Band gap across crystals of space group Cm and the search for a target value

Using G0W0@PBE in VASP 6.6.1, the band gap of 11 crystals of space group Cm is calculated one at a time until one comes to 1.5 eV, within 0.1 eV. The structures used here come from an earlier relaxation with PBE, not with the method used for these values.

For every candidate the mean atomic mass is already available, as shown in the following table.

```
candidate,mean atomic mass (u)
InP2N3,36.5
HfIn2GeO7,53.9
AlBN2,16.5
GeSnSe2,87.3
InBN2,38.4
InAlN2,42.5
ScAlIn2N4,44.7
Na2LiC3N3O3,14.9
GeSnTe2,111.6
Si2GeSn3C6,46.4
GeSnS2,63.9
```

The choice was guided by earlier results for crystals of space group Cm, where those with a higher mean atomic mass mostly had a smaller band gap.

1. The first calculation, for GeSnTe2, gave 0.6 eV.
2. Since the result is below the target, I moved to a lower mean atomic mass and took GeSnSe2 (87.3 u), which gave 0.2 eV.
3. Here the rule of thumb failed: GeSnSe2 moved the result away from the target. Other things besides the mean atomic mass play a part, and the search went on. Since the result is below the target, I moved to a lower mean atomic mass and took GeSnS2 (63.9 u), which gave 0.3 eV.
4. The value is too low, so the next choice was Si2GeSn3C6, whose mean atomic mass is lower at 46.4 u. It came out at 1.5 eV.

Since that is close enough to 1.5 eV, this crystal is the one the search was meant to find, and the search ends after four runs.